Finding the strain along [1-100] under uniaxial stress that gives MgZnO2 (R-3m) a desired transverse speed of sound

We want to find the strain along [1-100] under uniaxial stress at which MgZnO2 (R-3m) has a transverse speed of sound of 4.025 km/s, to within 0.003 km/s, using PBEsol calculations in Quantum ESPRESSO. Calculations are available only at the following settings: -1.6, -0.8, 0, +0.8 and +1.6 %.

We begin at 0 % and obtain 3.995 km/s. Since the result is too low and one point says nothing about the trend, we add a run at +0.8 %. It gives 3.974 km/s. A linear estimate from the last two points puts the target near −1.14 %, so we run at −0.8 %, the closest setting, and obtain 4.015 km/s. We are closer but not there yet, so the next run goes further, to −1.6 %. It yields 4.032 km/s. No available setting reaches the target of 4.025 km/s within the tolerance. The neighbouring settings −1.6 % and −0.8 % give results on either side of the target, but both fall outside it. The closest is −1.6 %, with 4.032 km/s. A straight line between the two results would reach the target at about −1.27 %.

The table below lists every run described above, in the order in which it was carried out.

```
strain (%)	transverse speed of sound (km/s)
0	3.995
0.8	3.974
-0.8	4.015
-1.6	4.032
```